The aim is to find which of 13 crystals that contain indium has a mean nearest-neighbour distance of 2.936 Å, within 0.040 Å. The mean nearest-neighbour distance is calculated for one candidate at a time with SevenNet-0 in SevenNet.

The table below lists each candidate together with its mean atomic mass, which is already known.

```
candidate,structure,mean atomic mass (u)
Al4InCuS8,R3m,38.8
In2SbAs,P3m1,106.6
In5BN6,P3m1,55.7
Zn2Al3InO8,R-3m,32.5
InPbAsSe,R3m,119.0
In3AsO6,R3,51.5
Al2InBSb2P2,Pmm2,60.6
In3Sb2As,P-3m1,110.5
AlGa3In2N6,P1,45.8
InAg2Au,P4/mmm,131.9
ScAlIn2O6,R3,39.8
AlIn4Sb5,I-4,109.5
ZnIn6SiN8,P3m1,55.9
```

For crystals that contain indium, a higher mean atomic mass has in earlier results usually been accompanied by a larger mean nearest-neighbour distance. The next candidate was selected accordingly.

In3AsO6 is calculated first and gives 2.100 Å. This result is too low, so a crystal with a higher mean atomic mass is taken next: InAg2Au, with 131.9 u. It gives 2.967 Å. As the result lies within the tolerance, the search ended with this crystal.